The aim is to locate the biaxial strain in the (001) plane for which GaIn2P3 (Cm) has a volume per atom of 22.77 Å³, accurate to 0.03 Å³, and VASP calculations at the LDA level serve this purpose. In practice this question can only be addressed at -1.5, -1, -0.5 and 0 %, since these are the only settings at which runs are possible.

At 0 %, the initial calculation yields 23.00 Å³. The result so far was too high, and since stretching a crystal usually gives it more volume, the next run used −1 %, which gave 22.67 Å³. A linear estimate based on the two latest runs gives roughly −0.70 %, and the calculation at the closest available setting, −0.5 %, returns 22.83 Å³. Although the neighbouring settings −1 % and −0.5 % bracket the target of 22.77 Å³, neither result lies within the tolerance, so no setting meets the requirement. Of the two, −0.5 % comes closest with 22.83 Å³, and linear interpolation places the target at about −0.69 %.